Among 11 crystals that contain aluminium, a crystal with a longitudinal speed of sound of 6.2 km/s, within 0.1 km/s, is sought. The candidates are calculated individually with PBEsol in VASP 6.6.1.

Earlier calculations provide the volume per atom for every candidate, as given in the following table.

| candidate | structure | volume per atom (Å³) |
|---|---|---|
| LiAlTe2 | I-42d | 29.54 |
| LiHfAlPd | F-43m | 15.31 |
| Al4CSN2 | I-42m | 12.62 |
| NbAlCoCu | P4mm | 13.02 |
| Al2CuIr | P-6m2 | 13.82 |
| TiAlNi2 | Heusler | 12.36 |
| AlCd2CuTe4 | I-42m | 30.39 |
| Al4As3P | Pm | 22.27 |
| ZrAl3 | Cu3Au type | 16.89 |
| Al5SbAs4 | R3m | 24.13 |
| Al6SbAs4P | Cm | 23.45 |

The selection is guided by a trend seen in earlier results for crystals that contain aluminium: those with a larger volume per atom tend to have a lower longitudinal speed of sound.

The first candidate is LiHfAlPd, with a longitudinal speed of sound of 5.2 km/s.

The last value being too low, TiAlNi2 follows, with a smaller volume per atom of 12.36 Å³. It returns 6.5 km/s.

A linear estimate places the target at a volume per atom of about 13.04 Å³. The closest remaining choice, NbAlCoCu with 13.02 Å³, returns 6.2 km/s.

This is the crystal that was sought, and the search ends here.